Matching a wanted change in volume per atom within sodium-doped crystals

Which of 9 sodium-doped crystals has a change in volume per atom of 0.788 %, within 0.100 %? Candidates are calculated one at a time, using LDA in VASP 6.6.1. The table lists the distance to the site's neighbours for each candidate. The values come from earlier calculations.

| candidate | crystal structure | defect | mean distance to neighbours (Å) |
|---|---|---|---|
| LiAlO2 | R-3m | Na-doped, cell of 64 atoms | 2.14 |
| AgAuF4 | I4/mcm | Na-doped, cell of 24 atoms | 2.38 |
| KLaTi2O6 | P4/mmm | Na-doped, cell of 40 atoms | 2.78 |
| CaMg3O8 | R-3 | Na-doped, cell of 48 atoms | 2.21 |
| BaTiO3 | Amm2 | Na-doped, +1% biaxial strain in the (001) plane, cell of 30 atoms | 2.82 |
| SrAlAg2Sb | I4mm | Na-doped, cell of 25 atoms | 3.50 |
| MgO | rock salt | Na-doped, cell of 32 atoms | 2.19 |
| TaNbVN3 | P3m1 | Na-doped, cell of 24 atoms | 2.25 |
| Mg6ZnCdSe8 | Cmmm | Na-doped, cell of 32 atoms | 2.81 |

Earlier results for sodium-doped crystals show a trend. Those with a larger distance to the site's neighbours mostly have a smaller change in volume per atom. This guides the choice.

1. Na-doped AgAuF4 is calculated first. It gives -1.087 %.
2. The result is too low. Next is Na-doped MgO, with a smaller distance to the site's neighbours (2.19 Å). It gives 1.450 %.
3. The linear estimate calls for a distance to the site's neighbours near 2.24 Å. The closest remaining candidate is Na-doped TaNbVN3, with 2.25 Å. The result is -0.223 %.
4. That is too low. The next candidate has a smaller distance to the site's neighbours: Na-doped CaMg3O8, at 2.21 Å. It gives 0.781 %.

This crystal meets the target of 0.788 %. The search stops.